Calculations with PBE+D3(BJ) in VASP 6.6.1 tell us at which strain along [001] under uniaxial stress the volume per atom of GaCuS2 (P4/mmm) equals 15.29 Å³ within 0.01 Å³. The available runs use -2.4, -1.6, -0.8 and 0 %, and nothing lies in between.

The search begins at 0 %, which gives 15.42 Å³.

So far the value is too high. We know that stretching a crystal usually gives it more volume. This points to -1.6 % as the next setting, and it yields 15.29 Å³. This meets the target of 15.29 Å³ within the tolerance, after two runs in total.